Screening crystals that contain oxygen by effective electron mass

Our search covers 12 crystals that contain oxygen. The target is an effective electron mass of 0.304 mₑ with a tolerance of 0.050 mₑ. Each step is one calculation with vdW-DF-cx in SIESTA. The atomic positions and cell shapes had already been relaxed with PBE. The present calculations start from those structures.

Earlier calculations give the minimum direct gap of each candidate. The table below lists these values.

\begin{tabular}{lr}
\hline
candidate & minimum direct gap (eV) \\
\hline
Lu3TaO7 (Cmmm) & 3.0 \\
CaSc2ZrO6 (R32) & 3.1 \\
ScGaIn2O6 (R3) & 2.2 \\
Ba2SrHf3O9 (Cmmm) & 3.8 \\
Zr3HfO8 (P-4m2) & 4.0 \\
Ba3Nb2ZnO9 (P-3m1) & 3.0 \\
LaYTa2O8 (P2) & 4.1 \\
ScBO3 (R-3c) & 4.1 \\
Sr2CaZr2O7 (I4mm) & 3.3 \\
MgZnO2 (Pm) & 1.8 \\
CaIn2Si2O8 (P-3c1) & 2.7 \\
LaYAl2O6 (P4/mmm) & 3.2 \\
\hline
\end{tabular}

Earlier results for crystals that contain oxygen show that those with a larger minimum direct gap mostly have a larger effective electron mass. We use this to guide the choice.

The search opens with CaIn2Si2O8, whose effective electron mass turns out to be 0.463 mₑ.

The value is above the target. We therefore choose ScGaIn2O6, which has a smaller minimum direct gap of 2.2 eV, and obtain 0.271 mₑ.

This crystal meets the target of 0.304 mₑ. The search took two runs.